Looking through crystals that contain oxygen for a wanted bulk modulus

Search over 11 crystals that contain oxygen for a bulk modulus of 134.21 GPa, to within 4.00 GPa. Calculations: PBE in VASP 6.6.1, one crystal at a time.

From previous calculations, the volume per atom of each candidate is as follows.

| candidate | volume per atom (Å³) |
|---|---|
| Gd2O3 (P-3m1) | 14.468 |
| La2O3 (P-3m1) | 16.603 |
| Na2TaNbO6 (P4/mmm) | 12.581 |
| Sc3AlO6 (R3) | 11.071 |
| Ba2ScBiO6 (P4/mmm) | 15.485 |
| HfGeO4 (F-43m) | 26.095 |
| AlIn3O6 (R3) | 11.969 |
| Sr3PbO (Pm-3m) | 28.297 |
| ScIn3O6 (R3) | 12.956 |
| Sc2CdO4 (spinel) | 13.413 |
| ZrSi3O8 (P2/m) | 9.238 |

Past results for crystals that contain oxygen: where the volume per atom is larger, the bulk modulus is mostly lower. Choosing candidates on that basis. Began with HfGeO4 and got 96.64 GPa. Since the last result is too low, tried Ba2ScBiO6 (a smaller volume per atom, 15.485 Å³) and got 113.86 GPa. Too low, so next a crystal with a smaller volume per atom: Sc2CdO4 (volume per atom 13.413 Å³), which gives 139.93 GPa. A straight line through the last two results puts the target at a volume per atom of about 13.868 Å³. Nearest of those left is Gd2O3, at 14.468 Å³, and it gives 133.96 GPa. This is the crystal sought (target 134.21 GPa). Search stopped after four runs.